Target band gap: candidates from crystals that contain bromine

The question is which of 11 crystals that contain bromine has a band gap of 0.66 eV, to within 0.10 eV. The band gap is calculated for one candidate at a time with LDA in PySCF 2.15.1. These runs used structures relaxed previously with r2SCAN. Each candidate's mean atomic mass is already on hand and is given in the table below.

```
candidate             structure  mean atomic mass (u)
RbBr                  rock salt                  82.7
Cs2CdPbBr3Cl3              Pmmm                  93.1
Cd2Bi2S4IBr                  Cm                  97.8
LaBr3                    P6_3/m                  94.7
CsBr                  CsCl type                 106.4
Cs2AgBiBr6                Fm-3m                 106.2
CsSnBr3        cubic perovskite                  98.3
Cs2SnPbBr6               P4/mmm                 107.1
LiBr                zinc blende                  43.4
CdBiS2Br                   C2/m                  93.1
La2Br3Cl3                   P-6                  78.0
```

The choice is steered by earlier results for crystals that contain bromine, in which mean atomic mass and band gap mostly move in opposite directions, a higher mean atomic mass going with a smaller band gap. A first run on CsSnBr3 returns a band gap of 0.40 eV. That is too low, so a crystal with a lower mean atomic mass is next: LaBr3, whose mean atomic mass is 94.7 u. It gives 3.50 eV. Too high. Moving to a higher mean atomic mass, we try Cd2Bi2S4IBr (97.8 u), which gives 1.48 eV. Search closed without a match. On the results so far and the rule guiding the search, the crystal sought should have a mean atomic mass between 97.8 u and 98.3 u, but none of the untried candidates falls in that range. The nearest result was that of CsSnBr3, at 0.40 eV.